The task is to find the biaxial strain in the (0001) plane at which ScAuGe (P6_3mc) has a mean nearest-neighbour distance of 2.61 Å, within 0.01 Å, using AM05 in VASP 6.6.1. Calculations are available only at the following settings: -4.5, -3, -1.5 and 0 %.

A first run is made at 0 %. It gives 2.66 Å. Because stretching a crystal usually moves its atoms apart and the value so far is too high, −1.5 % is the setting to try next. It gives 2.63 Å. Drawing a straight line through the last two results puts the target near −2.5 %. At −3 %, the nearest setting, the value is 2.61 Å. The value falls inside the tolerance around the target, 2.61 Å, and the search ends.